In this example we wanted to know at which biaxial strain in the (001) plane the in-plane stress of CuO (P4_2/mmc) reached 2.67 GPa, within 0.30 GPa. We answered this with PBE calculations in VASP 6.6.1. We restricted ourselves to -1.5, -0.75, +0.75 and +1.5 %, because no calculations could be carried out at any other setting.

At +0.75 %, the first calculation gave 1.41 GPa. We were too low at this stage. Since more stretching needs more tensile stress, we moved to +1.5 %, on the side that should correct this. That run gave 2.83 GPa. The value lay within the tolerance, and the search was complete after two runs.